**Adjusting biaxial strain in the (001) plane to obtain a given mean nearest-neighbour distance for AuSn4 (Ccce)**

I want to find the biaxial strain in the (001) plane at which AuSn4 (Ccce) has a mean nearest-neighbour distance of 2.8870 Å, within 0.0007 Å. For this, I run r2SCAN calculations in VASP. My calculations are restricted to the settings -0.5, 0, +0.5 and +1 %, so I cannot evaluate any value in between.

I begin with a run at 0 % and obtain 2.8922 Å. The last run left the value too high. Given that stretching a crystal usually moves its atoms apart, the next setting should be −0.5 %. With it I get 2.8871 Å. This is close enough to 2.8870 Å, so no further run is needed.